A minimum direct gap of 3.4 eV, within 0.2 eV, is the target. The 11 candidates are crystals that contain silicon, and each is calculated individually with LDA in Quantum ESPRESSO 7.5. The crystal structures had been relaxed with HSE06 before these calculations.

The mean atomic mass of each candidate is already known and listed below.

| candidate | structure | mean atomic mass (u) |
|---|---|---|
| Ca2SiO4 | I4/mmm | 25 |
| MgSiO3 | Cmcm | 20 |
| Si3Ge3N8 | R3 | 30 |
| MgSiO3 | R-3 | 20 |
| ZnSiN2 | Pna2_1 | 30 |
| MgSiAs2 | I-42d | 51 |
| HfSi5N8 | I-4 | 31 |
| SiGe | P-6m2 | 50 |
| SiO2 | P4_12_12 | 20 |
| Zr2HfSiC4 | P3m1 | 55 |
| SrSiAs2 | I-42d | 66 |

Among crystals that contain silicon, a higher mean atomic mass mostly goes with a smaller minimum direct gap, as earlier results show. The search uses this to choose the next candidate.

The first candidate is SiGe. Its minimum direct gap comes out as 0.5 eV.

A result that is too low calls for a lower mean atomic mass. The candidate Si3Ge3N8 has 30 u. It yields 3.3 eV.

The target was 3.4 eV, and this result lies within the tolerance. This crystal is therefore the one that was sought.